Matching a target maximum zone-centre phonon frequency without LO shift within crystals that contain gadolinium

This brief looks among 11 crystals that contain gadolinium for one with a maximum zone-centre phonon frequency without LO shift of 166.2 cm⁻¹, with a tolerance of 20.0 cm⁻¹. Runs use MACE-MPA-0 in MACE 0.3.16, one candidate at a time. Known values of the mean atomic mass for the candidates:

| candidate | structure | mean atomic mass (u) |
|---|---|---|
| NdGdV2O6 | P4/mmm | 50 |
| LaGdSO2 | P3m1 | 72 |
| SrGdCuO4 | I4mm | 53 |
| LaGdV2O8 | I-4m2 | 44 |
| GdPtSn2 | P4/mmm | 147 |
| GdScIn | P6_3/mmc | 106 |
| LaGd3S6 | P3m1 | 80 |
| GdInCuO4 | I4mm | 57 |
| GdY3Ni4Sb4 | P-43m | 95 |
| GdYCuO4 | Cmcm | 53 |
| LaGdSi4 | I-4m2 | 68 |

I rely on a trend from earlier results for crystals that contain gadolinium: those whose mean atomic mass is higher mostly have a maximum zone-centre phonon frequency without LO shift that is lower.

My first run is for SrGdCuO4. The maximum zone-centre phonon frequency without LO shift is 620.7 cm⁻¹. That is too high, so I turn to a crystal with a higher mean atomic mass: GdY3Ni4Sb4, at 95 u. It gives 197.1 cm⁻¹. Fitting a straight line to the last two results gives a mean atomic mass of about 98 u. The nearest candidate left is GdScIn, at 106 u, which gives 174.0 cm⁻¹. That puts it within the tolerance of the target, so this is the crystal sought, found after three runs.